The aim is to find the biaxial strain in the (100) plane at which the in-plane stress of AlInCu2O4 (P2/m) reaches 1.2 GPa, to within 0.2 GPa. Calculations with r2SCAN in VASP 6.6.1 are used for this. No settings other than -1, -0.5, +0.5 and +1 % are available for calculation.

The first run, at -1 %, gives -2.3 GPa. -0.5 % is chosen next because the value is too low and more stretching needs more tensile stress. It gives -1.1 GPa. Drawing a straight line through the last two results gives about +0.46 %, so the next run is at +0.5 %, the nearest setting. It gives 1.1 GPa. The run at +0.5 % gives 1.1 GPa, which meets the target of 1.2 GPa.